### The lattice parameter a of crystals of the CsCl type: finding a match to a target

One at a time, 15 crystals of the CsCl type are calculated with PBEsol+D3 in GPAW 26.7.0 until one has a lattice parameter a of 3.04 Å, within 0.04 Å. Known values of mean atomic mass for the candidates:

```
candidate  mean atomic mass (u)
AlRh                      64.95
RuSi                      64.58
TiAu                     122.42
InPd                     110.62
TaRu                     141.01
AlCu                      45.26
TiRh                      75.39
TiPd                      77.14
RbAu                     141.22
TlI                      165.64
TiAl                      37.42
AlAu                     111.98
TiCo                      53.40
AlRu                      64.03
AlIr                     109.60
```

Among crystals of the CsCl type, a higher mean atomic mass mostly goes with a larger lattice parameter a, according to earlier results. The search uses this. First comes TlI, which gives 4.13 Å. The value is too high, so AlCu is tried next for its lower mean atomic mass of 45.26 u. It gives 2.93 Å. A straight line through the last two results puts the target at a mean atomic mass of about 56.29 u. Of the crystals left, TiCo comes nearest (53.40 u), and it gives 2.91 Å. Against the rule of thumb, TiCo moved the result away from the target. The mean atomic mass alone does not decide, and the search continues. Since the result was below the target, I moved to AlRh, with a higher mean atomic mass of 64.95 u, and got 2.96 Å. By a straight line through the last two points, the target lies at a mean atomic mass near 83.43 u. The closest candidate left, TiPd at 77.14 u, yields 3.10 Å. Linear estimate from the last two results: a mean atomic mass of about 71.92 u. Next is TiRh, nearest at 75.39 u, giving 3.05 Å. The search therefore ends here with the crystal sought.